At which share of Ru replaced by Ir does the formation energy of RuSe2 (Pa-3) reach -0.36 eV/atom, within 0.01 eV/atom? Calculations with MACE-MPA-0 in MACE 0.3.16 answer this. We can compute the crystal only at 0, 25, 50, 75 and 100 %.

A first calculation at 0 % yields -0.43 eV/atom.

No setting lies past the first one, and that first run gives a value that is too low. The search therefore turns to the remaining side and tries 50 %, which produces -0.40 eV/atom.

We continue in the same direction to 100 % and obtain -0.32 eV/atom.

A straight line through the last two runs reaches the target at about 75 %. The nearest available setting is 75 %, and it gives -0.36 eV/atom.

That meets the target of -0.36 eV/atom within the tolerance, so no further runs are needed.